We want to find the strain along [100] under uniaxial stress at which the transverse strain of TiNb3Ru4 (Cmmm) reaches −0.885 %, within 0.100 %. To answer this, we run calculations with SevenNet-l3i5 in SevenNet 0.13.0. Our runs are limited to the settings -2, -1, +1 and +2 %.

We begin with a run at −1 %, which gives 0.556 %.

So far the result is too high. We know that a crystal that is stretched in one direction usually shrinks across it. This points to +2 %, which yields −0.868 %.

This meets the target of −0.885 % within the tolerance, and the search finishes after two runs.